Finding the right thickness of a film with (001) faces for a target surface energy in ZrSi2 (Cmcm)

At which thickness of a film with (001) faces does the surface energy of ZrSi2 (Cmcm) come to 1.777 J/m², within 0.004 J/m²? I tried to answer this with PBEsol calculations in CP2K 2026.2. The settings available to me were limited to 5.5, 7.3, 9.1 and 11 Å.

My first run, at 11 Å, gives 1.736 J/m². Because I had started at an extreme setting and fallen short, there was only one direction left to go. I moved to 7.3 Å and obtained 1.776 J/m². This falls within the tolerance, and I stopped there.